Here the goal is a formation energy of 0.4291 eV/atom, to within 0.0500 eV/atom, and the candidates are 13 crystals of space group Pm that contain carbon. Using PBE in VASP, we calculate them one at a time. Earlier calculations already give the volume per atom of each candidate, as listed below.

```
candidate,volume per atom (Å³)
SiSnC,18.1
Si3SnPbC3,15.9
Si4GeSn2C5,13.9
HfSiC2,12.4
Ge3Sn2C3,17.2
Hf2Ta3V3C8,10.8
NbSiC2,12.4
Si10GeSn4C,22.6
Ta3Nb3C4N2,12.0
Ta4Ge3C,16.4
HfTa2NbV2C4,12.3
Ge3Sn4C,26.5
Si6GeC5,12.4
```

Earlier results for crystals of space group Pm that contain carbon offer a useful guide: those with a larger volume per atom mostly have a higher formation energy as well.

Our first calculation, for Si10GeSn4C, gives 0.2192 eV/atom.

Since the value falls short, we look for a larger volume per atom and choose Ge3Sn4C, with 26.5 Å³. Its result is 0.3956 eV/atom.

With this result, the search is over: this is the crystal we wanted, found after two runs.